Target: a mean nearest-neighbour distance of 2.582 Å (tolerance 0.002 Å) for GaInSbAs (Pmm2), adjusted through the biaxial strain in the (010) plane. Method: r2SCAN, VASP. Within this data set, the setting takes the values -1.5, -0.75, 0, +0.75 and +1.5 % only.

The first run, at 0 %, gives 2.591 Å. It is known that stretching a crystal usually moves its atoms apart. As the value so far is too high, the next run used -1.5 % and yielded 2.572 Å.

The last two results, connected by a straight line, meet the target at about -0.71 %. At -0.75 %, the closest available setting, the result is 2.581 Å. The deviation from the target of 2.582 Å is within the tolerance, and the search ends after three runs.